Adjusting biaxial strain in the (11-20) plane to reach a target Fermi velocity in TiVC2 (R-3m)

This search looks for the biaxial strain in the (11-20) plane that brings the Fermi velocity of TiVC2 (R-3m) to 4.036 ×10⁵ m/s within 0.020 ×10⁵ m/s. All runs use r2SCAN in VASP 6.6.1. For now, the runs are limited to the settings -2, -1, 0, +1 and +2 %.

The first run, at 0 %, gives 4.261 ×10⁵ m/s. That is too high, and one run does not show which way to go, so a second run follows at +2 %. It gives 4.047 ×10⁵ m/s. With this result inside the tolerance, no further runs are needed.